Tuning the band gap of Ga6PN5 (P31m) by biaxial strain in the (0001) plane

Task: find the biaxial strain in the (0001) plane at which the band gap of Ga6PN5 (P31m) reaches 1.300 eV, within 0.004 eV. Calculations with PBE+D2 in Quantum ESPRESSO answer this. The crystal structures were relaxed beforehand with PBEsol. At 0, +0.5, +1 and +1.5 % a run is possible, and at no other setting.

The first run, at +0.5 %, gives 1.359 eV.

Too high so far. With a single point the direction is unknown, so +1.5 % is tried next, giving 1.301 eV. This lies within the tolerance. Done in two runs.